The band gap of AlGa2InO6 (Cm) as a function of biaxial strain in the (001) plane

The aim is to find, by calculation with PBEsol in VASP 6.6.1, the biaxial strain in the (001) plane for which the band gap of AlGa2InO6 (Cm) equals 2.141 eV within 0.006 eV. Calculations are available at 0, +0.5, +1 and +1.5 % and at no other settings.

We begin at 0 %, where the calculation yields 2.257 eV.
The first run was placed at one end of the range of settings, and its result came out too high. Only settings on one side are left to try, so the search moves to +0.5 %, which gives 2.223 eV.
According to a straight line through the two most recent results, the target lies at about +1.71 %. Since the nearest setting available is +1.5 %, the next run is made there and gives 2.142 eV.
Here the result agrees with the target of 2.141 eV to within the tolerance, and the search closes after three runs.